Among 10 crystals that contain indium, one with an effective electron mass of 0.08 mₑ, within 0.01 mₑ, is sought. Each candidate gets a separate rSCAN calculation in GPAW.

For each candidate, the minimum direct gap from earlier calculations is as follows:

\begin{tabular}{lr}
\hline
candidate & minimum direct gap (eV) \\
\hline
KInS2 (R-3m) & 2.668 \\
AlInAsP (Pmm2) & 1.551 \\
GaInCu2O4 (P-3m1) & 1.489 \\
Al2InSbAs2 (I-4m2) & 1.101 \\
Ga5InAs6 (P3m1) & 0.443 \\
InP (zinc blende) & 1.023 \\
InP (wurtzite) & 1.079 \\
Al2GaInN4 (P3m1) & 1.716 \\
AlGa2InP4 (Pm) & 1.664 \\
ScInN2 (P4/mmm) & 1.404 \\
\hline
\end{tabular}

In earlier results for crystals that contain indium, those with a larger minimum direct gap mostly have a larger effective electron mass. The choice of candidate follows this trend. The first candidate is Al2GaInN4, with an effective electron mass of 0.23 mₑ. Above the target. Next is InP (wurtzite), whose minimum direct gap is smaller at 1.079 eV, giving 0.08 mₑ. With this result, the crystal sought is found after two runs.